### Searching crystals of four elements for a chosen effective hole mass

Which of 8 crystals of four elements has an effective hole mass of 0.27 mₑ, within 0.04 mₑ? To answer this, we calculate the effective hole mass with PBEsol in VASP 6.6.1, one candidate at a time. Earlier calculations already give the band gap of each candidate, as listed in the table below.

| candidate | band gap (eV) |
|---|---|
| CdSi2SnO6 (C2/c) | 3.0 |
| ZnPb3SeS3 (Pm) | 0.7 |
| ZrHfTiO6 (P3m1) | 1.9 |
| Zn2AlCuS4 (I-42m) | 1.7 |
| Cd4SiGeO8 (P2/m) | 0.8 |
| Hf4Ni4Ge3Sn (P-43m) | 0.5 |
| B6Sb2AsP3 (Pm) | 0.4 |
| CdPb3Te2Se2 (P2_1/m) | 0.4 |

In earlier results for crystals of four elements, the band gap and the effective hole mass have mostly risen together, so that a larger band gap usually means a larger effective hole mass. We follow this pattern when choosing the next candidate.

The first candidate is Cd4SiGeO8, with an effective hole mass of 2.20 mₑ.

Too high. B6Sb2AsP3, with a smaller band gap of 0.4 eV, comes next. It yields 0.26 mₑ.

This matches the target within the tolerance, so this crystal is the one we were looking for.